Using r2SCAN in VASP 6.6.1, the ionisation energy is calculated for one candidate after another, in order to find which of 13 films with (010) faces reaches 6.0 eV within 0.1 eV. Prior to the calculations, each crystal structure had been relaxed with PBEsol.

Earlier calculations provide the band gap for every candidate, as shown below.

\begin{tabular}{lrrr}
\hline
candidate & crystal structure & film & band gap (eV) \\
\hline
PbF2(010) & Pnma & 3.9 Å & 5.161 \\
GeSnN2(010) & Ima2 & 7.7 Å & 1.548 \\
HfTiO4(010) & P2\_12\_12 & 10.1 Å & 3.235 \\
Mg3NiC4(010) & Immm & 8.6 Å & 0.342 \\
TiGeO4(010) & Cmmm & 12.9 Å & 1.745 \\
Sb4Te3Se3(010) & C2/m & 4.1 Å & 1.607 \\
Si2Sn(010) & Imm2 & 18.4 Å, H-capped & 0.676 \\
Cs2RbKS6(010) & Cm & 15.3 Å & 1.740 \\
YScIn2N4(010) & Cm & 6.6 Å & 0.534 \\
Pb4Te2SeS(010) & C2/m & 4.4 Å & 1.623 \\
LaCO(010) & C2/m & 4.0 Å & 3.963 \\
ZrHfO4(010) & Pc & 15.1 Å & 3.962 \\
Cd3Se2S(010) & Imm2 & 19.1 Å & 1.528 \\
\hline
\end{tabular}

The choice is guided by earlier results for films with (010) faces: where the band gap is larger, the ionisation energy is mostly higher as well.

The first crystal calculated is Si2Sn(010), with a result of 4.6 eV. Since the value is too low, a candidate with a larger band gap is chosen, namely TiGeO4(010) (1.745 eV). The calculation gives 8.2 eV. The last two results, joined by a straight line, point to a band gap of about 1.092 eV. The nearest candidate left is Cd3Se2S(010) (1.528 eV), which gives 6.1 eV. The search is thus complete: this crystal meets the requirement within the tolerance.